The target is a longitudinal speed of sound of 6.67 km/s for CdO (rock salt), with a tolerance of 0.10 km/s. Runs with PET-OMAD-S in UPET are made at different values of the share of Cd replaced by Ca until it is met. Runs can be carried out at 0, 25, 50, 75 and 100 %, and at no other setting.

The search begins at 0 %, which yields 4.98 km/s. The opening run, at an outermost setting, returned a value below the target. All remaining candidates lie on one side of it. The search continues with 50 %, which gives 5.98 km/s. A linear estimate based on the two most recent runs gives about 84 %. The nearest setting available is 75 %, and the result there is 6.71 km/s. This result is within the tolerance. No further run is needed.